The task is to find, among 12 films with (110) faces, a crystal whose electron affinity is 5.119 eV to within 0.100 eV. The electron affinity is computed with SCAN in VASP 6.6.1, one crystal after another. The structures used here were not relaxed with the same method: they had been relaxed with PBE beforehand.

The table below lists the band gap for each candidate, taken from earlier calculations.

```
candidate	crystal structure	film	band gap (eV)
PbS(110)	rock salt	4.2 Å	2.0
MgGeP2(110)	I-42d	8.2 Å	1.2
CsCl(110)	rock salt	22.5 Å	4.8
KCl(110)	rock salt	13.5 Å	5.1
KAg3Se2(110)	C2/m	8.5 Å	2.2
YN(110)	rock salt	6.9 Å	1.2
SiGe(110)	zinc blende	11.9 Å, H-capped	1.3
RbKIBr(110)	P4/mmm	14.1 Å	4.6
Si2N2O(110)	Cmc2_1	18.9 Å	4.2
AlCuS2(110)	I-42d	9.4 Å	1.7
SiO2(110)	C222_1	4.4 Å	6.1
BP(110)	zinc blende	8.0 Å	0.8
```

In earlier work on films with (110) faces, crystals with a larger band gap mostly had a smaller electron affinity. We rely on this trend, within films with (110) faces, to pick the next candidate.

1. We start with RbKIBr(110) and obtain 1.454 eV.
2. With the value too low, the next choice is BP(110), which has a smaller band gap of 0.8 eV and gives 5.098 eV.

So this is the crystal we were looking for.